At what number of layers does the electron affinity of MoSe2 (P6_3/mmc) come to 4.10 eV (within 0.02 eV)? To find out, we ran PBE+D2 calculations in Quantum ESPRESSO 7.5. We relaxed the structures with PBE+D3(BJ) first and then ran the calculations on them. Only a fixed set of settings is available for runs, namely 1, 2, 3 and 5 layers.

The first result, at 1 layer, is 3.72 eV.
The first run already used the setting at one end of the range, and the result came out too low. That leaves only the settings on one side, so the next run uses 3 layers, which gives 4.03 eV.
The last step went the right way but not far enough, so we go further, to 5 layers. It gives 4.10 eV.
That lands within the tolerance, so we are done after three runs.

All runs mentioned so far are listed below in the order they were carried out.

```
layers	electron affinity (eV)
1	3.72
3	4.03
5	4.10
```